The biaxial strain in the (0001) plane giving a maximum zone-centre phonon frequency without LO shift of 857.78 cm⁻¹ ± 3.00 cm⁻¹ for Ge3N4 (P6_3/m) is sought. Runs are made with PBEsol in the unnamed plane-wave code. Only the settings 0, +1, +2 and +3 % are available for calculation.

At 0 %, 890.15 cm⁻¹ is obtained. The first run was made at an end of the available range and gave a value that was too high, so only settings on one side remain. +2 % was run next and gave 855.74 cm⁻¹. The result lies within the tolerance of the target, so the search was ended after two runs. The interpolated setting for 857.78 cm⁻¹ is about +1.88 %.